From a set of 9 films that contain aluminium, a crystal with an ionisation energy of 4.8 eV, within 0.1 eV, is to be found by successive PBEsol calculations with VASP 6.6.1. Prior to these calculations, all structures were relaxed with PBE. The following table lists the candidates together with their band gap, taken from earlier calculations.

```
candidate         crystal structure                    film  band gap (eV)
TaAlO4(010)                    Pbcn                  17.1 Å          3.174
AlBPN(11-20)                   P3m1                   7.9 Å          1.665
AlInSbAs(11-20)                 R3m                   4.4 Å          1.483
YAl6In2N9(11-20)                  –  10 Å, Y at the surface          1.436
AlAs(110)               zinc blende                  22.3 Å          0.917
AlCuO2(11-20)              P6_3/mmc                   7.2 Å          1.470
YAlN2(11-20)                    R3m                   5.1 Å          0.956
Al4C3(11-20)                   R-3m                   6.7 Å          1.421
AlIn4P5(11-20)                  R3m                   4.1 Å          1.875
```

In previous results for films that contain aluminium, the band gap and the ionisation energy tend to rise together, so a larger band gap is taken to indicate a higher ionisation energy when candidates are selected. AlBPN(11-20) is calculated first and gives 5.2 eV. A smaller band gap is sought next because the value is too high, and Al4C3(11-20), with a band gap of 1.421 eV, gives 4.8 eV. This crystal is therefore the one sought, and the search was ended after two runs.